The task is to find which of 9 crystals that contain molybdenum has a formation energy of −0.76 eV/atom, to within 0.01 eV/atom. The formation energy is calculated for one candidate at a time with PET-OMat-S+D3(BJ) in UPET. The candidates and their known mean atomic masses are listed below.

```json
[
  {"candidate": "W2MoSe3S3", "structure": "Cm", "mean atomic mass (u)": 88.5},
  {"candidate": "Mo2TeS3", "structure": "Cm", "mean atomic mass (u)": 69.3},
  {"candidate": "MoTeSe", "structure": "P6_3mc", "mean atomic mass (u)": 100.8},
  {"candidate": "Mo2Se3S", "structure": "P-3m1", "mean atomic mass (u)": 76.8},
  {"candidate": "W2Mo2Te3S5", "structure": "Cm", "mean atomic mass (u)": 91.9},
  {"candidate": "W3MoSe4S4", "structure": "Pm", "mean atomic mass (u)": 91.0},
  {"candidate": "W2Mo2SeS7", "structure": "Cm", "mean atomic mass (u)": 71.9},
  {"candidate": "WMoS4", "structure": "Cm", "mean atomic mass (u)": 68.0},
  {"candidate": "W3MoTe2S6", "structure": "Pm", "mean atomic mass (u)": 91.3}
]
```

For crystals that contain molybdenum, previous results indicate that the formation energy is mostly higher where the mean atomic mass is higher. The choice of the next candidate follows this trend.

1. First candidate: MoTeSe, giving a formation energy of −0.46 eV/atom.
2. Being too high, this points towards a lower mean atomic mass. The candidate Mo2Se3S, with a mean atomic mass of 76.8 u, gives −0.76 eV/atom.

That identifies the crystal sought. The search is complete after two runs.